## Finding the biaxial strain in its plane that gives BiSBr (single layer) a chosen minimum direct gap

The question here is at which biaxial strain in its plane the minimum direct gap of BiSBr (single layer) reaches 1.798 eV, within 0.010 eV. I answered it with PBE calculations in FLEUR MaX-R8.1. The atomic positions and cells were relaxed with PBEsol beforehand. We were limited to runs at -1.5, -0.75, 0, +0.75 and +1.5 %.

The first run, at -0.75 %, gives 1.958 eV. The result is above the target. With only one run, the direction is not yet known. A second run at +0.75 % gives 1.861 eV. I drew a straight line through the last two results. It meets the target at about +1.72 %. The nearest setting is +1.5 %, which gives 1.792 eV. This value is close enough to 1.798 eV. No further runs are needed.